Reaching a wanted effective hole mass in LaLuAl2O6 (I-42m): a scan of the biaxial strain in the (001) plane

For LaLuAl2O6 (I-42m), the biaxial strain in the (001) plane is varied until the effective hole mass reaches 1.104 mₑ within 0.007 mₑ, with each run calculated by PBE in VASP. The choice is limited to -1.5, -0.75, 0 and +0.75 %, because runs were possible only at these settings.

At 0 %, the first calculation gives 1.043 mₑ. This lies below the target. To find out which way to go, a second run is made at +0.75 %, and it gives 1.103 mₑ. This is within the tolerance, so the search ended after two runs.